# How the pressure can bring ZnAlGaSe4 (I-4) to a wanted density

Using the unnamed code with r2SCAN, runs at several settings were made to find the pressure at which the density of ZnAlGaSe4 (I-4) is 4.76 g/cm³, within 0.01 g/cm³. Only the settings 0, 0.5, 1 and 2 GPa were available for the runs.

I started with a run at 1 GPa, which gives 4.79 g/cm³.

Physics gives a clear hint here: pressure raises the density. With the value too high, the next setting to try was 0.5 GPa, and it produced 4.74 g/cm³.

Neither 0.5 GPa nor 1 GPa meets the tolerance, although the target of 4.76 g/cm³ lies between their results and the two settings are neighbours. The closest result is 4.74 g/cm³, from 0.5 GPa. Drawing a straight line between both results gives about 0.70 GPa for the target.